We search for the share of Zr replaced by Hf that brings the volume per atom of La2Zr2O7 (Fd-3m) to 14.57 Å³ ± 0.02 Å³, using MACE-MPA-0 in MACE 0.3.16. Runs are restricted to 0, 25, 50, 75 and 100 %, with no intermediate settings possible.

The first run, at 75 %, gives 14.41 Å³.

The value is too low, but a single point gives no direction. At 50 % the result is 14.49 Å³.

By a linear estimate, the target lies at about 25 %. The next run uses 25 %, the nearest available, and gives 14.57 Å³.

That matches the target of 14.57 Å³ within the tolerance, and the search stops here.

Table of all runs in chronological order:

| share replaced (%) | volume per atom (Å³) |
|---|---|
| 75 | 14.41 |
| 50 | 14.49 |
| 25 | 14.57 |